# Screening crystals that contain bismuth by formation energy

Which of these 12 crystals that contain bismuth reaches a formation energy of -1.9403 eV/atom, within 0.0700 eV/atom? We find out by running PBEsol in GPAW on one candidate after another.

Here is the volume per atom for each candidate, taken from earlier calculations.

| candidate | structure | volume per atom (Å³) |
|---|---|---|
| GeBiTe2 | C2/m | 28.893 |
| KCdBi | P4/nmm | 32.759 |
| BaSrFeBiO6 | F-43m | 13.771 |
| Al2GaBi3 | Imm2 | 31.882 |
| Ge2BiSbTe5 | Cm | 30.458 |
| AlBiO3 | R3m | 11.202 |
| Zr5Bi4 | P6_3/mcm | 23.054 |
| GeBiTe2 | R-3m | 28.471 |
| PdPtBiSb | P3m1 | 21.346 |
| Bi4PClO4 | C2/m | 18.204 |
| Ga4BiSb3 | Cc | 29.272 |
| K2CuBiCl6 | Fm-3m | 26.975 |

Earlier results for crystals that contain bismuth show that those with a larger volume per atom mostly have a higher formation energy. We use this to guide the choice.

First up is AlBiO3, with a formation energy of -2.1390 eV/atom.

Too low, so we move to a larger volume per atom and try BaSrFeBiO6 (13.771 Å³), which gives -1.9046 eV/atom.

That is within the tolerance, so the search is over.